# Which of the crystals of space group Pmc2_1 has the wanted Young's modulus

Which of these 15 crystals of space group Pmc2_1 has a Young's modulus of 54.57 GPa, within 6.00 GPa? The Young's modulus is calculated with PBEsol in VASP 6.6.1, one candidate at a time.

The table below lists the volume per atom of each candidate, taken from earlier calculations.

```json
[
  {"candidate": "MgZnSe2", "volume per atom (Å³)": 24.273},
  {"candidate": "GaInN2", "volume per atom (Å³)": 13.294},
  {"candidate": "NiPtSiGe", "volume per atom (Å³)": 14.026},
  {"candidate": "PtIrSi2", "volume per atom (Å³)": 14.495},
  {"candidate": "AlGaPN", "volume per atom (Å³)": 15.046},
  {"candidate": "ZnBeS2", "volume per atom (Å³)": 16.577},
  {"candidate": "ZnCdSe2", "volume per atom (Å³)": 25.180},
  {"candidate": "AlBAsN", "volume per atom (Å³)": 12.384},
  {"candidate": "TiWO5", "volume per atom (Å³)": 15.966},
  {"candidate": "AlNi2As", "volume per atom (Å³)": 13.023},
  {"candidate": "Zn2TeSe", "volume per atom (Å³)": 25.090},
  {"candidate": "GaAlAs2", "volume per atom (Å³)": 22.806},
  {"candidate": "TiSiO4", "volume per atom (Å³)": 18.736},
  {"candidate": "ZnBeTe2", "volume per atom (Å³)": 24.884},
  {"candidate": "GaInAsN", "volume per atom (Å³)": 18.484}
]
```

In earlier results for crystals of space group Pmc2_1, the ones with a larger volume per atom mostly had a lower Young's modulus. This serves as a guide for the search.

First up is ZnBeS2, with a result of 117.72 GPa. That is above the target. Next comes GaAlAs2, with a larger volume per atom of 22.806 Å³, and it gives 101.03 GPa. That is too high, so the next candidate has a larger volume per atom: Zn2TeSe, with 25.090 Å³. It gives 66.30 GPa. Since the result is above the target, a crystal with a larger volume per atom comes next. ZnCdSe2, at 25.180 Å³, gives 54.41 GPa. The result falls within the tolerance, so this crystal is the answer and no more candidates need checking.